This section finds, by r2SCAN calculations in the unnamed code, the biaxial strain in the (001) plane at which the in-plane stress of RbZn4As3 (P4/mmm) comes within 0.2 GPa of 1.5 GPa. Calculations are available only at -1.5, -0.75, +0.75 and +1.5 %.

The first run, at +0.75 %, gives 0.7 GPa. It is known that more stretching needs more tensile stress. As the value so far is too low, the search continued with +1.5 %. The result was 1.4 GPa. This is within the tolerance of the target, and the search ends.